The aim here is to find the biaxial strain in the (0001) plane at which the in-plane stress of InAlN2 (R3m) comes to 3.8 GPa, within 0.5 GPa. Each step is an r2SCAN calculation run in VASP. Since calculations could be done at -1.6, -0.8, +0.8 and +1.6 % only, the question must be answered among these values.

Starting at +1.6 %, we find 5.3 GPa.

The value so far is too high. Since more stretching needs more tensile stress, the next setting to try is +0.8 %, which gives 2.8 GPa. Neither +0.8 % nor +1.6 % gives a result within the tolerance, although 3.8 GPa lies between their results and the two are adjacent settings. The best we can report is +0.8 %, with 2.8 GPa. A linear estimate places the target near +1.12 %.